This search targets an in-plane stress of 1.333 GPa, within 0.100 GPa, for ZnHgSe2 (P3m1). The variable is the biaxial strain in the (10-10) plane, and PBEsol calculations in VASP supply each value. Runs are available at -1.6, -0.8, +0.8 and +1.6 % and at no other settings.

Starting at −1.6 %, we find −1.365 GPa.

The value so far is too low. Since more stretching needs more tensile stress, the search moves to −0.8 %, which gives −0.677 GPa.

From the last two runs, a linear estimate gives about +1.54 %. The nearest setting we can use is +1.6 %, which yields 1.359 GPa.

With this result inside the tolerance, the search concludes.